At what biaxial strain in the (001) plane does the strain normal to the plane of Mg4ZnCdO6 (Pm) reach 0.5 %, to within 0.1 %? This question is addressed here by calculations with PBEsol in the unnamed plane-wave code. The set of settings at which calculations were possible is limited to -1, -0.5, +0.5 and +1 %.

The first calculation, at +1 %, gives -0.6 %.

At this stage the result is too low. It is known that a crystal that is stretched in a plane usually gets thinner across it, and the search therefore moves to -0.5 %. This setting gives 0.3 %.

A linear estimate from the last two runs places the target near -0.83 %. The closest setting that can be used is -1 %, and there the value is 0.6 %.

The result is therefore within the tolerance, and the search concludes.